Target: a mean nearest-neighbour distance of 2.7225 Å for GaInTeSe (Ima2), tolerance 0.0020 Å. Variable: strain along [100] under uniaxial stress. Calculations: MACE-MPA-0 in MACE. The set of permitted settings is -1, 0, +1 and +2 %. Runs outside this set are not possible.

Run 1 at +1 %: 2.7453 Å. The current value is too high. Since stretching a crystal usually moves its atoms apart, the next run uses -1 %. It gives 2.7225 Å. The target of 2.7225 Å is met within tolerance, and the search stops here.